Sought: the biaxial strain in the (001) plane at which TaRu (P4/mmm) has an in-plane stress of 3.31 GPa, within 0.70 GPa. Calculations with MACE-MPA-0 in MACE 0.3.16. Runs are possible only at -2, -1, +1 and +2 %.

First run at +2 % gives 4.95 GPa.

The value so far is too high. Since more stretching needs more tensile stress, the next setting is +1 %, which gives 3.11 GPa. That matches 3.31 GPa within tolerance, and the search stops here, after two runs.